We look for the biaxial strain in the (001) plane that gives ScAl2InO6 (P2_1/c) a minimum direct gap of 2.637 eV, within 0.010 eV, using r2SCAN calculations in the unnamed code. You may choose from -1, -0.5, 0, +0.5 and +1 %, and no other settings are possible.

The first run, at 0 %, gives 2.784 eV. This is too high, and a single run does not show which way to go, so a second run is made at −1 %. It gives 2.926 eV.

From a linear estimate based on the last two runs, the target lies near +1.04 %. The closest setting we can use is +1 %, giving 2.643 eV. This result lies within the tolerance, and the search ends here.